# Which biaxial strain in the (0001) plane gives InAgO2 (R-3m) the wanted volume per atom

We search for the biaxial strain in the (0001) plane that brings the volume per atom of InAgO2 (R-3m) to 15.587 Å³, allowing 0.020 Å³, using CHGNet 0.3.0 in the chgnet package. Only the settings -0.5, 0, +0.5 and +1 % can be computed, and the search is restricted to them.

Starting from +1 %, the calculation returns 15.714 Å³. The current result is too high, and stretching a crystal usually gives it more volume. The search accordingly continues with 0 % and obtains 15.485 Å³. The straight line through the last two results meets the target at roughly +0.45 %. Running at the nearest setting, +0.5 %, gives 15.597 Å³. At +0.5 % the result, 15.597 Å³, is close enough to 15.587 Å³. That ends the search after three runs.